Using VASP with PBEsol, we search for the share of N replaced by C at which ScTi3N4 (Cmmm) reaches a lattice parameter c of 3.0172 Å, within 0.0006 Å. Calculations are available only at the following settings: 0, 6.25, 12.5 and 25 %.

The first run, at 12.5 %, gives 3.0206 Å.

This is too high, and a single run does not show which way to go. So a second run is made at 6.25 %. It gives 3.0171 Å. The search therefore ends after two runs, since the result is within the tolerance.